### Biaxial strain in the (11-20) plane required for a given density in Li2TiMoO6 (R3)

Calculations (PBE, Quantum ESPRESSO) are used to find at which biaxial strain in the (11-20) plane the density of Li2TiMoO6 (R3) equals 4.07 g/cm³, to within 0.02 g/cm³. No settings other than -3, -1.5, 0, +1.5 and +3 % can be run.

At −1.5 %, 4.15 g/cm³ is obtained. Result so far: too high. It is known that stretching a crystal usually lowers its density. Accordingly, 0 % was run next and gave 4.06 g/cm³.

This is within the tolerance, and the search ends. For exactly 4.07 g/cm³, interpolation between runs gives about −0.17 %.